We look for the biaxial strain in the (0001) plane that gives WMoTe2Se2 (P-6m2) a minimum direct gap of 0.299 eV, within 0.008 eV, using r2SCAN+D3(BJ) calculations in GPAW. The available runs cover -0.5, 0, +0.5 and +1 % and nothing in between.

Starting from 0 %, the calculation gives 0.402 eV.

That is too high, and a single run does not show which way to go, so a second run follows at −0.5 %. It gives 0.459 eV.

Drawing a straight line through the last two points puts the target near +0.90 %. The closest setting we can use is +1 %, and it yields 0.296 eV.

This result falls inside the tolerance, and the search stops here.